# Finding the pressure that gives TiC (rock salt) the desired density

The aim here is to find the pressure at which the density of TiC (rock salt) reaches 5.03 g/cm³ within 0.01 g/cm³, using r2SCAN calculations in VASP. Runs are available at 0, 2, 4 and 8 GPa and at no other settings, which means the setting in question can only be one of these.

The first run, at 0 GPa, gives 4.89 g/cm³. It is known that pressure raises the density. With the current value too low, this pointed the search toward 2 GPa, and the run there gave 4.93 g/cm³. A linear estimate from the last two results places the target near 7.0 GPa. The closest setting available is 8 GPa, where the value is 5.03 g/cm³. This satisfies the tolerance, and the search is complete.